Using PET-OMat-S in UPET, we search for the share of Cu replaced by Ag that brings the density of In3Cu4Sn (Pmm2) to 8.363 g/cm³, accepting any result within 0.010 g/cm³. The available settings are 0, 25, 50, 75 and 100 %, and any answer must come from this list.

The first run, at 100 %, gives 8.428 g/cm³.

The first run already used the setting at the end of the range, and its value came out too high. Only settings on one side remain, so the next run used 50 %, which gave 8.261 g/cm³.

Drawing a straight line through the last two results puts the target at roughly 81 %. The next run was therefore at 75 %, the nearest available setting, and gives 8.358 g/cm³.

That meets the target of 8.363 g/cm³ within the tolerance, which ends the search after three runs.